The question for Si (C2/m) is at which share of Si replaced by Ge its lattice parameter a reaches 13.81 Å, within 0.03 Å. We answer it with PBEsol calculations in GPAW. Only the settings 0, 37.5, 62.5, 75 and 100 % are available for runs.

Our first calculation was done at 100 %. It gives 14.44 Å. The first run already used the setting at the end of the range, and its value came out too high. Only settings on one side remain, so the next run used 62.5 %, which gave 14.22 Å.

The change went the right way but fell short. Moving on to 0 % gives 13.82 Å. This result is inside the tolerance, so the search is complete.